**The mean nearest-neighbour distance of Ir (hcp) as a function of pressure: locating a target value**

Using PBEsol in ABINIT 10.8.3, we search for the pressure at which the mean nearest-neighbour distance of Ir (hcp) equals 2.6858 Å, give or take 0.0020 Å. Since calculations could be done at 0, 5, 10, 15 and 20 GPa only, the question must be answered among these values.

The first run, at 0 GPa, gives 2.7076 Å.

At present the result is too high. We know that pressure usually brings the atoms closer together, and this points towards 10 GPa. That setting gives 2.6862 Å.

The result is therefore acceptable and no further runs are needed.